# Screening crystals of space group Cmmm that contain molybdenum by maximum zone-centre phonon frequency without LO shift

Our aim is a crystal with a maximum zone-centre phonon frequency without LO shift of 192.03 cm⁻¹, within 3.00 cm⁻¹, among 10 crystals of space group Cmmm that contain molybdenum. We calculate candidates one after the other with EAM in LAMMPS. Below, we list the mean atomic mass of each candidate, available before the search.

| candidate | mean atomic mass (u) |
|---|---|
| TaMo | 138 |
| TaW4Mo3 | 151 |
| WMo3 | 118 |
| Ti2TaMo3 | 94 |
| WMo | 140 |
| TiMo3 | 84 |
| Ta5Mo | 167 |
| TiTaMo4 | 102 |
| TaWMo4 | 125 |
| TiMo7 | 90 |

For crystals of space group Cmmm that contain molybdenum, earlier results show that the maximum zone-centre phonon frequency without LO shift mostly falls as the mean atomic mass rises, with a higher mean atomic mass giving a lower maximum zone-centre phonon frequency without LO shift. This steers the search.

The first candidate is TiMo7, and its maximum zone-centre phonon frequency without LO shift comes out at 290.91 cm⁻¹. To bring the value down, we take TaW4Mo3, a crystal with a higher mean atomic mass of 151 u. The result is 255.66 cm⁻¹. Too high. We therefore turn to Ta5Mo, whose mean atomic mass is higher at 167 u, and obtain 193.92 cm⁻¹. This is the crystal in question, and the search ends after three runs.